Sc2In (P6_3/mmc): mean nearest-neighbour distance controlled by biaxial strain in the (10-10) plane

At which biaxial strain in the (10-10) plane does Sc2In (P6_3/mmc) attain a mean nearest-neighbour distance of 2.9454 Å, to within 0.0040 Å? This was determined from PET-OMAD-S calculations performed with UPET. Calculations are available only at the following settings: -3.6, -2.4, -1.2 and 0 %.

The search started at 0 % with a result of 2.9537 Å. It is known that stretching a crystal usually moves its atoms apart. As the value so far was too high, the search moved to −2.4 %, where the result was 2.9159 Å.

The runs at −2.4 % and 0 % enclose the target, and the next run, at −1.2 %, gives 2.9342 Å. Between the neighbouring settings −1.2 % and 0 %, the computed values enclose the target of 2.9454 Å, yet both lie outside the tolerance. The best available result is therefore that of 0 %, 2.9537 Å. On linear interpolation, the target would be reached at approximately −0.5 %.